Choosing the biaxial strain in the (001) plane that gives AlCuAgPt (Pmmm) a target mean nearest-neighbour distance

We want the biaxial strain in the (001) plane that brings the mean nearest-neighbour distance of AlCuAgPt (Pmmm) to 2.63 Å, with a tolerance of 0.01 Å. To find it, we run calculations with PET-MAD-S 1.6 in UPET at several settings. The available settings are limited to -1.6, -0.8, 0, +0.8 and +1.6 %.

Our first try is at 0 %, and it comes out at 2.65 Å. The value so far is too high. Since stretching a crystal usually moves its atoms apart, the next setting should be -1.6 %. It gives 2.61 Å.

The last two runs define a straight line that meets the target at around -0.80 %. At -0.8 %, the closest setting, we get 2.63 Å. The result falls within the tolerance, so the search is finished after three runs.